At which biaxial strain in the (0001) plane does NbFe2 (P6_3/mmc) have a volume per atom of 13.333 Å³? Tolerance 0.030 Å³. Runs use PBE in VASP. We can compute at -1, 0, +1 and +2 % and at no other settings.

First calculation at 0 % gives 12.991 Å³.

So far the value is too low. We know that stretching a crystal usually gives it more volume. That points to +2 %, which gives 13.339 Å³.

Close enough to 13.333 Å³. Search done after two runs.

Interpolation puts exactly 13.333 Å³ at roughly +1.97 %.